### Finding the biaxial strain in the (110) plane that gives In2Ge2O7 (Fd-3m) a wanted band gap

At which biaxial strain in the (110) plane does the band gap of In2Ge2O7 (Fd-3m) reach 3.615 eV, within 0.010 eV? We answer this with PBEsol0 calculations in the unnamed plane-wave code. The structures themselves were relaxed with r2SCAN, not with the method used for the values. Only the settings -1, -0.5, 0, +0.5 and +1 % are available for runs.

We start at +0.5 % and get 3.674 eV. This is above the target, but one point does not give a direction. A second run at 0 % gives 3.735 eV. A straight line through the last two runs reaches the target at about +0.98 %. The nearest available setting is +1 %, which gives 3.614 eV. That is close enough to the target of 3.615 eV, and we are done after three runs.

The following table summarises each run in the order of calculation.

```
strain (%),band gap (eV)
0.5,3.674
0,3.735
1,3.614
```